### Longitudinal speed of sound among crystals of space group Pm

Given 10 crystals of space group Pm, we look for one whose longitudinal speed of sound equals 3.678 km/s within 0.100 km/s, calculating candidates one by one with PET-OMat-S in UPET 0.3.1.

The mean nearest-neighbour distance of each candidate is known from earlier calculations and is listed below.

\begin{tabular}{lr}
\hline
candidate & mean nearest-neighbour distance (Å) \\
\hline
VPd3Pt2Si3 & 2.46 \\
Mn3Fe2Ni4Pt3 & 2.55 \\
Ga3In3SbAs4P & 2.54 \\
Zn2Cd2Te2SeS & 2.57 \\
Al5NiCuRu3 & 2.54 \\
CaY2Te3Se & 3.00 \\
AlGa2As2N & 2.18 \\
TaNbN2 & 2.09 \\
PdPt3Ge4 & 2.51 \\
Zr2HfMoSi4 & 2.57 \\
\hline
\end{tabular}

For crystals of space group Pm, earlier results indicate that the longitudinal speed of sound is mostly lower where the mean nearest-neighbour distance is larger. The choice of candidates follows this trend.

We begin with PdPt3Ge4 and obtain 4.042 km/s.

The result exceeds the target. We therefore choose Zn2Cd2Te2SeS, whose mean nearest-neighbour distance is larger (2.57 Å), and obtain 3.636 km/s.

The result meets the target of 3.678 km/s, so this is the crystal that was looked for.